Finding the biaxial strain in the (100) plane that gives HfTi3N4 (Cmmm) a chosen density

Calculations with r2SCAN in VASP are used to find the biaxial strain in the (100) plane at which the density of HfTi3N4 (Cmmm) comes to 7.69 g/cm³, within 0.02 g/cm³. Runs are possible at 0, +1, +2 and +3 %, and not at any setting in between.

The first run, at 0 %, gives 7.78 g/cm³.

It is known that stretching a crystal usually lowers its density. As the value obtained so far is too high, the search moves to +1 %, and the result there is 7.68 g/cm³.

The result lies within the tolerance, and the search stops here.